This search looks through 10 crystals of space group Pm that contain silicon for a mean nearest-neighbour distance of 2.39 Å, within 0.01 Å. I ran PET-MAD-S 1.6 calculations in UPET 0.3.1 for one candidate after another. Below, each candidate is shown with its mean atomic mass, known in advance.

```
candidate    mean atomic mass (u)
ZrHfPdSi                    101.1
Si4GeSnP8                    39.4
Ni3PtSi3Ge                   66.0
Si5GeP8                      32.9
Si8Ge6SnPb5                  90.8
Si4GePbN8                    36.0
CoPd3Si3Ge                   66.9
Nb3Ni4WSi4                   67.5
Zr2TiPdSi4                   56.1
Pd3PtSi4                     78.3
```

Earlier results for crystals of space group Pm that contain silicon link the two properties: a higher mean atomic mass mostly means a larger mean nearest-neighbour distance. I pick the candidate accordingly.

I began with Si5GeP8, whose mean nearest-neighbour distance I calculated as 2.24 Å.

The result is below the target. Next came Si4GeSnP8, with a higher mean atomic mass of 39.4 u, which gave 2.27 Å.

A straight line through the last two results puts the target at a mean atomic mass of about 65.4 u. Of the remaining candidates, Ni3PtSi3Ge comes nearest (66.0 u), and it gave 2.32 Å.

To bring the value up, I picked Nb3Ni4WSi4, with a higher mean atomic mass (67.5 u), and got 2.39 Å.

With this result inside the tolerance, I have found the crystal, after four runs.